Locating the strain along [010] under uniaxial stress at which Ba2Bi2O5 (P2_1/c) attains a given mean nearest-neighbour distance

To establish the strain along [010] under uniaxial stress that gives Ba2Bi2O5 (P2_1/c) a mean nearest-neighbour distance of 2.210 Å (tolerance 0.001 Å), a series of PBEsol calculations was performed with VASP. Runs are available at -0.75, 0, +0.75 and +1.5 % and at no other settings.

An initial calculation at 0 % returned 2.212 Å.

The current result was too high, and given that stretching a crystal usually moves its atoms apart, the appropriate next setting was -0.75 %. This run returned 2.209 Å.

The result is within the tolerance, and no further runs were needed. In total the search took two runs.